We searched for the strain along [0001] under uniaxial stress at which the electronic permittivity of BaTiO3 (R3m) equals 5.650 to within 0.007. All runs used PBE as implemented in VASP. Runs can be performed at -1.5, -1, -0.5 and 0 %, and at no other setting.

At 0 %, the first calculation gave 5.513.

The search began at an extreme setting. That run gave a value below the target. All remaining candidates therefore lie on one side. The next run, at -1 %, gives 5.603.

The last two runs define a straight line that meets the target at roughly -1.52 %. The nearest setting we could use was -1.5 %, and it gave 5.651.

This lies within the tolerance of the target value. No further runs are needed.